This search goes through 12 crystals that contain titanium one at a time, calculating the volume per atom with r2SCAN in VASP, until one reaches 8.25 Å³ within 0.30 Å³. Known values of the mean atomic mass for the candidates are as follows.

```
candidate          mean atomic mass (u)
Ti2W2SiC3 (P-3m1)                 65.94
Ti2MoCN2 (P-3m1)                  38.62
Hf2TiNbSe8 (Cmm2)                 94.13
TiC (WC type)                     29.94
TiW (Cmmm)                       115.85
Sr2TiMoO6 (Fm-3m)                 41.51
Ti3SiO8 (Pm)                      24.97
ZrTi2O6 (Immm)                    31.44
Ti2PdIrSi4 (Pm)                   63.34
TiSi3O8 (Cmmm)                    21.68
Ti4VCN4 (Immm)                    31.04
TiTaC (P3m1)                      80.28
```

Earlier results for crystals that contain titanium suggest that the volume per atom is mostly larger where the mean atomic mass is higher, and the search uses this as a guide.

We began with ZrTi2O6, which gives 9.84 Å³.

The result is above the target, so we moved to TiSi3O8, whose mean atomic mass is lower at 21.68 u. It gives 8.44 Å³.

This is the crystal sought, so the search ends here.